We ask at which biaxial strain in the (10-10) plane the mean nearest-neighbour distance of AlBAsN (R3m) reaches 1.8197 Å, within 0.0006 Å. We answer this with LAK calculations in VASP. Calculations are available only at 0, +0.8, +1.6 and +2.4 %.

We begin with 0 %, which gives 1.8076 Å. The result to date is too low. The next step follows from the fact that stretching a crystal usually moves its atoms apart. Setting +1.6 % gives 1.8157 Å.

A linear estimate from the last two runs points to about +2.39 %. We run the closest available setting, +2.4 %. This yields 1.8196 Å. The target, 1.8197 Å, is thus met within the tolerance. In total the search took three runs.